Candidates from a set of 9 crystals that contain tin are calculated in turn, with SCAN in VASP 6.6.1, until one has a net spin moment per atom within 0.080 μB of 0.360 μB. All structures had been relaxed with PBE before these calculations. Earlier calculations give the density of states near the Fermi level for every candidate. The values are as follows.

```
candidate  structure  DOS within 0.2 eV of the Fermi level (states/eV per atom)
Sr2RuSnO6     P4/mmm                                                      0.195
Mn6AlSn        P-6m2                                                      0.668
Sr2RuSnO6       C2/m                                                      0.411
Fe6SnAs        P-6m2                                                      0.550
Co3Ag3Sn2       Pmm2                                                      0.499
ZnCoNiSn        P4mm                                                      0.454
Mn6GaSn        P-6m2                                                      0.873
Mn6InSn        P-6m2                                                      0.787
FeWSn2          P2_1                                                      0.523
```

Among crystals that contain tin, a higher density of states near the Fermi level has mostly gone with a larger net spin moment per atom in earlier results. The choice of candidates follows this. The calculation for Mn6InSn, the first candidate, yields 2.372 μB. To bring the value down, a candidate with a lower density of states near the Fermi level is taken: Sr2RuSnO6 (C2/m), at 0.411 states/eV per atom. The result is 0.200 μB. By a linear estimate from the last two results, the target corresponds to a density of states near the Fermi level near 0.439 states/eV per atom. ZnCoNiSn, with 0.454 states/eV per atom, is the closest remaining candidate and gives 0.325 μB. The search is complete. This crystal is the one that was looked for.